**Density among crystals of space group Pm-3m**

For 11 crystals of space group Pm-3m, the density is calculated successively with PBE in VASP until one is found with a value of 9.63 g/cm³, within 0.30 g/cm³. The following table lists the candidates together with their mean atomic mass, which is already known.

| candidate | mean atomic mass (u) |
|---|---|
| SmMg3Al | 50.05 |
| Ga3Ir2 | 118.72 |
| Li4Si | 11.17 |
| Cr3BP | 39.55 |
| Be4S | 13.62 |
| Hf4Br | 158.77 |
| Si2B3 | 17.72 |
| Ga3IrRu | 100.49 |
| Y3BO4 | 42.69 |
| LuAuC6 | 55.50 |
| Nd3BeCl | 95.44 |

In crystals of space group Pm-3m, a higher mean atomic mass has usually been associated with a higher density. This observation, limited to crystals of space group Pm-3m, guides the order in which candidates are examined.

The first candidate is Si2B3, and its density comes out at 2.31 g/cm³. Since the value falls short of the target, the search turns to a crystal with a higher mean atomic mass, namely Ga3Ir2 (118.72 u). The result is 9.55 g/cm³. Accordingly, this is the crystal sought, and no further candidates need to be examined.